Tuning the density of CsCl (CsCl type) through the biaxial strain in the (111) plane

For CsCl (CsCl type), the biaxial strain in the (111) plane is varied until the density reaches 4.121 g/cm³ within 0.005 g/cm³. Each run is a PBEsol calculation in VASP 6.6.1. At present, the runs are limited to -1, -0.5, 0, +0.5 and +1 %.

At 0 %, the starting run gives 4.143 g/cm³. So far the result is too high, and stretching a crystal usually lowers its density. This points to +0.5 % as the next setting. It gives 4.118 g/cm³. This is within the tolerance, so the search ends here.